The question addressed here is what strain along [111] under uniaxial stress gives Rb2KVF6 (Fm-3m) a volume per atom of 17.750 Å³, allowing a deviation of 0.006 Å³. It is answered by calculations with PBE in SIESTA. Results can be obtained at -3.6, -2.4, -1.2 and 0 %, but not at intermediate or further settings.

A first calculation at -1.2 % gives a value of 17.832 Å³.

The result up to this point is too high. Given that stretching a crystal usually gives it more volume, the setting -3.6 % is taken next, and it gives 17.754 Å³. This result is close enough to the target, within the stated tolerance, and the search ends at this point.